Finding the number of layers that gives BN (Fmm2) a chosen minimum direct gap

For BN (Fmm2), the minimum direct gap should reach 4.697 eV, give or take 0.030 eV. The setting varied is the number of layers, and each run uses rev-vdW-DF2 in Quantum ESPRESSO. Runs are available only at the following settings: 1, 2, 3 and 5 layers.

Starting at 2 layers, the calculation gives 4.337 eV.

Since the result lies below the target and one run says nothing about the trend, a second run is made at 5 layers. It yields 3.998 eV.

The step went in the wrong direction, so the search turns around to 1 layer, which gives 4.677 eV.

This is close enough to 4.697 eV, so no further runs are needed.